The task is to find which of 11 crystals of three elements has an effective electron mass of 0.148 mₑ, within 0.020 mₑ. The effective electron mass is calculated for one candidate at a time with PBEsol in VASP. These calculations start from structures relaxed with another method, PBE. The following table lists the band gap for each candidate, taken from earlier calculations.

| candidate | band gap (eV) |
|---|---|
| Ga7Sb3P4 (R3) | 0.553 |
| CdSnO3 (R32) | 0.336 |
| Ag3PS4 (I-42m) | 0.807 |
| Ag2SiO3 (Cmcm) | 0.966 |
| Ba2SO5 (C2/m) | 3.360 |
| BaLi4N2 (I4_1/amd) | 0.666 |
| Sc3InN4 (R-3m) | 0.597 |
| AlInO3 (R32) | 2.267 |
| ScInN2 (R-3m) | 1.800 |
| Sc3Al2N5 (Immm) | 0.462 |
| HgSiO3 (C2/m) | 0.367 |

The choice of candidate follows a trend from earlier results for crystals of three elements: where the band gap is larger, the effective electron mass is mostly larger as well.

First calculated is Ag2SiO3. Its effective electron mass comes out as 0.641 mₑ. Since the value is above the target, a crystal with a smaller band gap is chosen next. This is CdSnO3, at 0.336 eV, and it gives 0.135 mₑ. The value meets the target 0.148 mₑ within the tolerance, so this crystal is the result of the search.